The aim is to find which of 15 films that contain aluminium has an electron affinity of 3.704 eV, within 0.090 eV. The electron affinity is calculated with PBE+D4 in CP2K, one candidate at a time. Structural relaxation was done separately, with PBEsol, before the properties were calculated.

From earlier calculations, the band gap is known for every candidate. The values are shown below.

```
candidate	crystal structure	film	band gap (eV)
GaAlN2(11-20)	R3m	7.8 Å	1.95
AlN(001)	rock salt	16.2 Å	3.58
AlGaPN(11-20)	P3m1	3.5 Å	2.51
AlGa3Sb4(010)	Cm	10.8 Å	0.49
Al3Ga2SbAs4(11-20)	R3m	4.1 Å	1.67
AlInTeC(11-20)	R3m	7.1 Å	0.45
AlGa4As5(100)	I-4	9.0 Å	0.82
InAlN2(11-20)	P3m1	5.0 Å	0.76
Al2In3As4N(010)	R3m	8.1 Å	0.81
GaAl3N4(11-20)	P3m1	7.8 Å	2.48
AlSb(110)	zinc blende	4.4 Å	1.43
AlBiO3(11-20)	R3c	5.4 Å	2.32
Al5As3P2(100)	Imm2	7.9 Å	1.30
Al2InAs2P(010)	Cm	8.1 Å	1.27
AlCuTe2(110)	I-42d	6.4 Å	0.16
```

Earlier results for films that contain aluminium indicate that the band gap and the electron affinity mostly move in opposite directions. Candidates with a larger band gap are therefore expected to have a smaller electron affinity.

Starting with InAlN2(11-20), the search obtains an electron affinity of 4.364 eV. Because the last result is too high, the search moves to a crystal with a larger band gap, namely AlSb(110) (1.43 eV). The result is 3.829 eV. The last two results, joined by a straight line, indicate a band gap of about 1.59 eV. The next candidate is therefore Al3Ga2SbAs4(11-20), whose band gap of 1.67 eV is closest, and the calculation gives 3.743 eV. That result is within the tolerance, so this is the crystal that was sought.